### Which pressure gives Si7Ge (Cm) the right lattice parameter b

Here we're looking for the pressure that gives Si7Ge (Cm) a lattice parameter b of 3.835 Å, within 0.001 Å. The calculations are done with Tersoff in LAMMPS 22 Jul 2025. Keep in mind that the choices are 0, 0.5, 1, 1.5 and 2 GPa. We can't do a run at any other setting.

The first run, at 0 GPa, gives 3.861 Å. We know that pressure usually shortens the lattice parameters. With the current value too high, the sensible next step is 1 GPa, and that gives 3.848 Å. The linear estimate from the last two runs puts the target at about 2.00 GPa. At 2 GPa, the nearest option, we get 3.836 Å. So we're within the tolerance, and that ends the search.